# Search over strain along [0001] under uniaxial stress for a wanted transverse strain of CdSnPb2Se4 (R3m)

Calculations with r2SCAN in the unnamed code determine the strain along [0001] under uniaxial stress that brings the transverse strain of CdSnPb2Se4 (R3m) to -0.50 % within 0.05 %. Of all settings, only -1.6, -0.8, +0.8 and +1.6 % can be used for runs.

The first run, at +0.8 %, gives -0.26 %.

+1.6 % comes next, because the value is too high and a crystal that is stretched in one direction usually shrinks across it. It yields -0.51 %.

This meets the target: -0.51 % at +1.6 %, reached in two runs.

The setting for exactly -0.50 %, interpolated between runs, is about +1.568 %.